## The formation energy across crystals of space group P1: looking for a given value

Which of 12 crystals of space group P1 has a formation energy of -1.65 eV/atom, within 0.09 eV/atom? To find out, I calculated the formation energy for one candidate at a time. I used MACE-MPA-0 in MACE. Earlier calculations give the mean nearest-neighbour distance for every candidate. We collect them in the following table.

```
candidate,mean nearest-neighbour distance (Å)
Zn3Al6In,2.713
Ga5SbAs2N2,2.170
K3Ba2NaSn2O8,2.305
SiGeO4,1.673
AlInSiGeO7,1.745
Sc3AlGa4O12,1.894
GaInSiGeO7,1.765
Si2GeSnO8,1.700
NiPd5Sn8,2.720
Si3GeC2S2O2,1.808
Mg2Zn5CdO8,2.005
CaZnCd2O4,2.108
```

Earlier results for crystals of space group P1 show a trend. Those with a larger mean nearest-neighbour distance mostly have a higher formation energy. We use this to guide the choice.

The first crystal to be calculated is Si2GeSnO8. It gives -2.30 eV/atom.

Since the value is too low, the search moves to a larger mean nearest-neighbour distance. The next candidate is Mg2Zn5CdO8, with 2.005 Å. It gives -1.81 eV/atom.

The last two results define a straight line. On this line, the target lies at a mean nearest-neighbour distance of about 2.105 Å. The next candidate is CaZnCd2O4, with 2.108 Å. It gives -1.69 eV/atom.

The target of -1.65 eV/atom is met within the tolerance. The search over crystals took three runs.